Strain along [0001] under uniaxial stress needed for a given minimum direct gap in AlInCdO4 (R3m)

We look for the strain along [0001] under uniaxial stress that brings the minimum direct gap of AlInCdO4 (R3m) to 0.933 eV, within 0.010 eV, using PBE+D3 calculations in SIESTA 5.4.2. Before these calculations, each structure was relaxed with PBE. Runs are possible only at the following settings: -2, -1, 0, +1 and +2 %.

The first run, at 0 %, gives 1.032 eV. The value is above the target, but one run cannot show the direction. At -2 % the result is 1.149 eV. A linear estimate from the last two runs gives about +1.7 %. The next run uses the nearest setting, +2 %, and gives 0.909 eV. The target lies between the results at 0 % and +2 %, so the next run is at +1 %. It gives 0.971 eV. Neither +1 % nor +2 %, which are neighbours, gives a result within the tolerance of the target, although 0.933 eV lies between their results. The best is +2 % at 0.909 eV. Interpolating linearly gives about +1.6 % for the target.